Finding the pressure that gives NbRu (P4/mmm) a chosen Fermi velocity

Here we look for the pressure at which the Fermi velocity of NbRu (P4/mmm) equals 4.87 ×10⁵ m/s, within 0.01 ×10⁵ m/s, based on rSCAN calculations in VASP. Runs are available only at the following settings: 0, 3, 6 and 12 GPa.

A first run at 0 GPa yields 4.81 ×10⁵ m/s. The search started at one end of the range of settings. That first value was too low, so the search has to head the other way. Trying 3 GPa gives 4.87 ×10⁵ m/s. That is within the tolerance of the target, so the search ends after two runs in total.